### Among crystals of four elements, one with the right band gap

The goal is a crystal with a band gap of 1.22 eV, within 0.07 eV, from a pool of 11 crystals of four elements. Calculations with HSE12s, run in VASP, check the candidates one by one. Before these calculations, the crystal structures were relaxed with PBEsol.

We already have the mean atomic mass of each crystal, as listed here.

| candidate | structure | mean atomic mass (u) |
|---|---|---|
| ZrWMoO8 | Cm | 45 |
| Cu2HgSnSe4 | I-4 | 95 |
| Cs2AgBiCl6 | P4/mmm | 80 |
| Al2GaInP4 | R3m | 45 |
| InCd2CuSe4 | I-42m | 90 |
| Cu2HgSnS4 | I-4 | 72 |
| LiInCd2Se4 | I-42m | 83 |
| Cu2HgSnTe4 | I-4 | 120 |
| InCd2AuSe4 | I-42m | 107 |
| InCd2AgSe4 | I-42m | 95 |
| NaInCd2Se4 | I-42m | 85 |

The search is guided by earlier results for crystals of four elements, in which a higher mean atomic mass usually came with a smaller band gap.

1. For Cu2HgSnSe4, the first candidate, the result is 0.42 eV.
2. The value is below the target, so the next choice is Cs2AgBiCl6, with a lower mean atomic mass of 80 u, and it gives 1.39 eV.
3. A straight line through the last two results puts the target at a mean atomic mass of about 83 u. Of the crystals left, LiInCd2Se4 comes nearest, at 83 u, and gives 2.23 eV.
4. The value for LiInCd2Se4 moves the wrong way, showing that more than mean atomic mass matters. The search carries on. Since the result is too high, the search turns to InCd2CuSe4, whose mean atomic mass is higher at 90 u. Its result is 1.21 eV.

The value lies within the tolerance, which makes this crystal the answer to the search.